Target: a mean nearest-neighbour distance of 2.043 Å (tolerance 0.030 Å) among 12 crystals that contain chromium. I run r2SCAN in the unnamed code on one candidate after another.

Known mean atomic mass of each candidate:

```
candidate	structure	mean atomic mass (u)
CrRe2MoO12	I4/mmm	45
Cr3CuC	Pm-3m	46
CrMoP2	P-6m2	52
CrHO2	Pnma	21
NaCrO2	R-3m	27
NaCr2S4	P2/m	36
CrCdF6	R-3	35
CrAgO2	C2/m	48
ZrHfCrN3	P3m1	61
LiCr3O8	Pnnm	24
CrAl10W	P312	42
Cr6GeSn	P-3m1	63
```

Earlier results for crystals that contain chromium show that those with a higher mean atomic mass mostly have a larger mean nearest-neighbour distance. I use this to choose the next candidate.

The first crystal I calculate is CrRe2MoO12, with a mean nearest-neighbour distance of 1.831 Å.

Too low. I switch to a higher mean atomic mass, choosing CrMoP2 at 52 u: 2.369 Å.

Linear estimate: a mean atomic mass of about 48 u. Among the remaining crystals CrAgO2 comes closest at 48 u. It gives 2.018 Å.

This crystal meets the target of 2.043 Å, and the search is over.